Here, rVV10 calculations in the unnamed plane-wave code locate the pressure that gives HC2 (P2_1/c) a lattice parameter c of 14.45 Å to within 0.06 Å. Only the settings 0, 2, 4 and 6 GPa are available for this search.

The search begins at 0 GPa, which yields 15.82 Å.

The current value is too high. It is known that pressure usually shortens the lattice parameters. This points the search to 2 GPa, and the run there gives 15.11 Å.

A linear estimate from the last two runs puts the target near 3.9 GPa. The run at 4 GPa, the closest setting available, gives 14.63 Å.

Continuing the same way, the search tries 6 GPa, which yields 14.33 Å.

The search ends without a match. The results for 4 GPa and 6 GPa, two adjacent settings, enclose 14.45 Å but both miss the tolerance. Of the two, 6 GPa comes closest with 14.33 Å. Interpolating linearly between them gives an estimate of about 5.2 GPa.